# Looking for a target band gap among crystals that contain nitrogen

Goal: among 8 crystals that contain nitrogen, find one whose band gap is 1.488 eV, allowing 0.200 eV either way. We run r2SCAN in GPAW for one candidate at a time. The structures used here come from an earlier relaxation with PBEsol.

The mean atomic mass is already known for every candidate, as listed below.

| candidate | mean atomic mass (u) |
|---|---|
| ZrMoN2 (P-6m2) | 53.80 |
| MoN (rock salt) | 54.98 |
| Li3N (P6/mmm) | 8.71 |
| AlGa3In2N6 (Cm) | 45.82 |
| ScGa2InN4 (P-42m) | 44.41 |
| BN (zinc blende) | 12.41 |
| AlGaAsN (P3m1) | 46.41 |
| AlNO4 (P3_121) | 17.50 |

The choice is guided by a trend seen in earlier results for crystals that contain nitrogen: the ones with a higher mean atomic mass mostly have a smaller band gap.

The first candidate is AlNO4, and its band gap comes out as 6.373 eV. Too high, so the next candidate should have a higher mean atomic mass. We take ZrMoN2 (53.80 u) and get 0.000 eV. From the last two results, a straight line suggests a mean atomic mass of about 45.32 u. Among the remaining crystals, AlGa3In2N6 with 45.82 u is closest. It gives 1.568 eV. This is close enough to the target of 1.488 eV, so the search ends with this crystal after three runs.